Target: a volume per atom of 12.49 Å³ for TiTaO4 (I-4m2), within 0.01 Å³, reached by adjusting the biaxial strain in the (001) plane. Method: r2SCAN, in VASP 6.6.1. Within this protocol, a run can be made at each of -0.8, 0, +0.8 and +1.6 %, and at no setting outside this list.

Starting at 0 %, the result is 12.55 Å³. The value so far is too high. Since stretching a crystal usually gives it more volume, the next run moves to -0.8 %, which gives 12.49 Å³. The deviation from the target is now within the tolerance. The search therefore ends after two runs.